Using PBEsol in the unnamed plane-wave code, we look for the biaxial strain in the (0001) plane at which the in-plane stress of Ca2N (R-3m) equals −1.1 GPa to within 0.2 GPa. Keep in mind that calculations can be run only at -1.5, -0.75, +0.75 and +1.5 %, so the answer has to be one of these settings.

The search begins at −1.5 %, with a result of −2.1 GPa. The result so far is too low, and more stretching needs more tensile stress. On that basis the search continues with +0.75 %, which returns 1.0 GPa. A linear estimate from the last two runs puts the target near −0.77 %. We run at −0.75 %, the closest setting available, and get −1.0 GPa. This is within the tolerance, so the search ends here.

Below, the same runs are set out in a single table, in the order in which they were carried out.

| strain (%) | in-plane stress (GPa) |
|---|---|
| −1.5 | −2.1 |
| 0.75 | 1.0 |
| −0.75 | −1.0 |